The search covers 8 crystals of two elements and looks for a minimum direct gap of 3.6 eV within 0.3 eV. Each candidate is calculated in turn with GLLB-SC in GPAW 26.7.0. Geometries were relaxed with PBEsol in a preceding step. Known mean atomic mass for all candidates:

```
candidate         mean atomic mass (u)
Al2O3 (R-3c)                     20.39
ZrSe2 (Pca2_1)                   83.06
GeO2 (P4_2/mnm)                  34.88
Li3As (P6_3/mmc)                 23.94
CO2 (P6_222)                     14.67
AlN (WC type)                    20.49
IrF3 (R-3c)                      62.30
Mg3Sb2 (P-3m1)                   63.29
```

Earlier results for crystals of two elements indicate that those with a higher mean atomic mass mostly have a smaller minimum direct gap, and the search uses this.

1. Run 1: IrF3, giving 2.4 eV.
2. The result lies below the target, so the search moves to a lower mean atomic mass. GeO2, at 34.88 u, gives 3.4 eV.

This is the crystal being looked for. The search ends after two runs.